Finding the biaxial strain in the (001) plane that gives TiO2 (C2/m) a desired in-plane stress

The question addressed here is at which biaxial strain in the (001) plane the in-plane stress of TiO2 (C2/m) reaches 5.411 GPa, within 1.000 GPa, and it is answered by Buckingham calculations in LAMMPS. Calculations are available only at -3, -1.5, +1.5 and +3 %, so the answer can be given only in terms of these settings.

The first run, at −3 %, gives −13.207 GPa.

It is established that more stretching needs more tensile stress. As the value found up to this point is too low, the search continued at −1.5 %, where the calculation gave −6.206 GPa.

From a straight line through the last two results, the target should be reached at about +1.0 %, and the run at the nearest available setting, +1.5 %, yields 5.307 GPa.

Since this agrees with the target of 5.411 GPa within the tolerance, no further runs are needed.